### Biaxial strain in the (001) plane required for a target net spin moment per atom in BaCo2As2 (I4/mmm)

To find the biaxial strain in the (001) plane giving BaCo2As2 (I4/mmm) a net spin moment per atom of 0.137 μB (tolerance 0.010 μB), a series of PBEsol calculations was run in VASP 6.6.1. Calculations are available only at the following settings: 0, +1.5, +3 and +4.5 %.

At 0 %, the calculated value is 0.031 μB. Run 1 was made at an extreme setting. Its result falls short of the target, which leaves the settings on one side as the only candidates. +1.5 % follows and yields 0.132 μB. The deviation from the target is within the tolerance, which ends the search.